This search looked for the share of Ni replaced by Cu at which SrNi2As2 (I4/mmm) had a volume per atom of 18.0 Å³, within 0.1 Å³. All runs used SevenNet-l3i5 in SevenNet 0.13.0. Only the settings 0, 25, 50, 75 and 100 % were accessible to the calculations.

At 25 %, the first calculation gave 18.4 Å³. The value was above the target. Since a single run gave no direction, we tried 50 % next, which gave 18.8 Å³.

Drawing a straight line through the last two results gave about 0 % for the target. The run at 0 %, the nearest possible setting, gave 18.0 Å³. This met the requirement, and no further runs were made.